The question was which of 9 crystals that contain lithium came to a shear modulus of 47 GPa, within 3 GPa. Candidates were calculated one after the other with r2SCAN in the unnamed plane-wave code. The table below records the volume per atom of the candidates, taken from earlier calculations.

```json
[
  {"candidate": "Li2PtO2", "structure": "Immm", "volume per atom (Å³)": 10.442},
  {"candidate": "LiIn3", "structure": "Cu3Au type", "volume per atom (Å³)": 22.952},
  {"candidate": "LiGa3As2Se2", "structure": "P-4m2", "volume per atom (Å³)": 22.990},
  {"candidate": "Li2CdSiSe4", "structure": "I-4", "volume per atom (Å³)": 24.313},
  {"candidate": "LiCo2Sn", "structure": "Heusler", "volume per atom (Å³)": 12.684},
  {"candidate": "Li3VS4", "structure": "P-43m", "volume per atom (Å³)": 26.086},
  {"candidate": "Li2GaPt", "structure": "F-43m", "volume per atom (Å³)": 13.602},
  {"candidate": "LiAl2Co", "structure": "Heusler", "volume per atom (Å³)": 12.272},
  {"candidate": "LiPd2Si", "structure": "Heusler", "volume per atom (Å³)": 12.864}
]
```

For crystals that contain lithium, earlier results showed volume per atom and shear modulus moving in opposite directions: where the volume per atom was larger, the shear modulus was mostly lower. The candidates were chosen accordingly.

The first crystal calculated was LiIn3, with a result of 13 GPa. Below target, so the search went to Li2GaPt, whose volume per atom of 13.602 Å³ is smaller. Result: 37 GPa. Too low, so a crystal with a smaller volume per atom was taken next: Li2PtO2 (volume per atom 10.442 Å³). It gave 48 GPa. Li2PtO2 met the target with 48 GPa, after three runs.